Screening crystals of space group P6_3/m for a given elastic constant C33

My goal was to find, among 9 crystals of space group P6_3/m, one whose elastic constant C33 comes to 119.16 GPa within 7.00 GPa. I ran PBE calculations in the unnamed code for one candidate at a time. From earlier calculations, the mean nearest-neighbour distance of each candidate is already known:

| candidate | mean nearest-neighbour distance (Å) |
|---|---|
| Ge3P4 | 2.37 |
| Sn3Sb4 | 2.91 |
| Sn3N4 | 2.05 |
| Si3N4 | 1.74 |
| Sn3As4 | 2.67 |
| Sn3P4 | 2.54 |
| Sc3Ru2 | 2.64 |
| Sr3AlN3 | 2.15 |
| Sr3GaN3 | 2.20 |

I chose with one rule in mind: for crystals of space group P6_3/m, earlier results show the mean nearest-neighbour distance and the elastic constant C33 mostly move in opposite directions, so a larger mean nearest-neighbour distance points to a lower elastic constant C33.

1. I began with Si3N4 and found an elastic constant C33 of 520.44 GPa.
2. Too high. Next I took Sn3As4, whose mean nearest-neighbour distance is larger (2.67 Å), and got 58.50 GPa.
3. A straight line through the last two results puts the target at a mean nearest-neighbour distance of about 2.55 Å. Of the crystals left, Sn3P4 comes nearest (2.54 Å), and it gave 77.20 GPa.
4. The last two points, on a straight line, suggest a mean nearest-neighbour distance of about 2.25 Å. Among those left, Sr3GaN3 is nearest with 2.20 Å. It came out at 117.74 GPa.

The calculation for Sr3GaN3 gives 117.74 GPa, which meets the target. That was after four runs.